For GaInSeS (single layer), the biaxial strain in its plane is sought at which the maximum zone-centre phonon frequency without LO shift equals 290.8 cm⁻¹ within 1.0 cm⁻¹. The search uses PBE as implemented in GPAW 26.7.0. Calculations can be run only at the following settings: -1.5, -0.75, 0, +0.75 and +1.5 %.

At 0 %, the starting point, the result is 303.0 cm⁻¹.

That is too high, but which way to go is not yet known from one run. A trial at -1.5 % gives 314.8 cm⁻¹.

Fitting a straight line to the last two results puts the target at roughly +1.55 %. The closest setting that can be used is +1.5 %, and it gives 290.3 cm⁻¹.

This is within tolerance of the target, so the search ends here.